Finding the share of Ta replaced by Nb that gives TaB (rock salt) the wanted density

Here we search for the share of Ta replaced by Nb that gives TaB (rock salt) a density of 9.837 g/cm³, within 0.300 g/cm³. Each run is a calculation with PET-OMat-S in UPET. For this question, the runs are limited to 0, 25, 50, 75 and 100 %. Other settings cannot be computed here.

The calculation at 75 % comes first and gives 8.482 g/cm³. Since the value is too low and we do not yet know which way to go, we add a run at 100 %, which gives 6.965 g/cm³. If we draw a straight line through the last two results, it hits the target at about 53 %. We run the nearest available setting, 50 %, and get 10.011 g/cm³. This result is within the tolerance, and we are done after three runs.